At which pressure does KNi2Se2 (I4/mmm) reach a lattice parameter c of 12.38 Å, within 0.04 Å? I worked this out with PBE calculations in CP2K. Keep in mind that the calculations can only be done at 0, 1.5, 3 and 4.5 GPa.

First I tried 1.5 GPa and got 12.82 Å.

With the current value too high, and given that pressure usually shortens the lattice parameters, the sensible next step was 4.5 GPa. It produced 12.39 Å.

With that, the target of 12.38 Å is met within the tolerance, and the search is done.